This section locates the biaxial strain in the (001) plane at which the calculated strain normal to the plane of YScAl4N6 (Cm) equals 2.2 %, within 0.3 %. All runs use PBE in VASP 6.6.1. The accessible settings are restricted to -1.5, -0.75, +0.75 and +1.5 %.

Starting from -1.5 %, the calculation gives 3.2 %. +0.75 % is chosen next because the value is too high and a crystal that is stretched in a plane usually gets thinner across it. This run gives -1.0 %. Linear estimation from the two latest runs gives about -0.96 %. The nearest available setting is -0.75 %, which returns 1.7 %. The target of 2.2 % is bracketed by the neighbouring settings -1.5 % and -0.75 %, and no setting lies in between. Of the two, -0.75 % comes closer with 1.7 %, still outside the tolerance. Linear interpolation suggests about -1.00 %.

All runs described above are listed below in the order performed.

| strain (%) | normal strain (%) |
|---|---|
| -1.5 | 3.2 |
| 0.75 | -1.0 |
| -0.75 | 1.7 |